The Fermi velocity of MgAg (CsCl type) as a function of pressure: locating a target value

We look for the pressure that brings the Fermi velocity of MgAg (CsCl type) to 13.053 ×10⁵ m/s, allowing a tolerance of 0.010 ×10⁵ m/s. The calculations use LDA in ABINIT. Since calculations could be done at 0, 2.5, 5 and 10 GPa only, the question must be answered among these values.

Starting at 5 GPa, we find 12.949 ×10⁵ m/s. Too low so far. Since one run alone does not show which way to go, a second one follows at 0 GPa, yielding 12.823 ×10⁵ m/s. A linear estimate based on the last two results gives about 9.1 GPa. The closest setting available is 10 GPa, and there the result is 13.055 ×10⁵ m/s. Since this is within the tolerance of the target value, the search is complete after three runs.